The volume per atom of H3C4S2NO (P-1) is to reach 11.2 Å³, within 0.1 Å³, by a suitable choice of pressure. Calculations with r2SCAN+D3(BJ) in the unnamed plane-wave code find it. The search is restricted to 0, 1.5, 3 and 6 GPa, since no other settings can be run.

The first run, at 0 GPa, gives 12.2 Å³. The value is too high. We know that pressure lowers the volume per atom, so 1.5 GPa is the setting to try, and it yields 11.2 Å³. The result meets the target 11.2 Å³ within the tolerance, so no further run is needed.